Here it is shown how one of 13 crystals that contain zirconium can be found with a refractive index within 0.020 of 2.139. Each calculation is made with PBE in VASP 6.6.1 and covers a single candidate. The table below gives the band gap for each candidate, as obtained in earlier calculations.

```
candidate      structure  band gap (eV)
Zr2HfTiO8          I-42m          3.377
Sr2ZrTiO6          Fm-3m          2.394
Ba3Zr2TiO9         P-3m1          2.504
ZrO2              P2_1/c          3.630
Zr2TiSiO8          I-4m2          3.505
ZrSiO4             I-4m2          3.307
ZrGeO4              P2_1          2.963
ZrSi4GeN8            I-4          2.275
Ca2ZrHfO6            R3m          3.734
Li2ZrAlBO6           R3m          3.135
CaZrAl2O6            R32          3.680
Li8ZrO6              R-3          4.918
ZrSO        half-Heusler          1.158
```

For crystals that contain zirconium, the band gap and the refractive index have mostly moved in opposite directions in earlier results: a larger band gap went with a lower refractive index. The next candidate is chosen on this basis. First, Zr2TiSiO8 is calculated, and a value of 2.167 is found. The result lies above the target. For this reason ZrO2 is taken next, as its band gap is larger (3.630 eV). A value of 2.289 is obtained. For ZrO2, the result moved away from the target rather than towards it. It can be seen that band gap is not the only thing that matters. The search is therefore carried on. A larger band gap should bring the value down, so Ca2ZrHfO6 is chosen, with 3.734 eV. Its result is 2.070. This result is too low, so a crystal with a smaller band gap is chosen next: CaZrAl2O6, whose band gap is 3.680 eV. It gives 2.127. This result lies within the tolerance, and the search among the crystals is stopped here after four runs.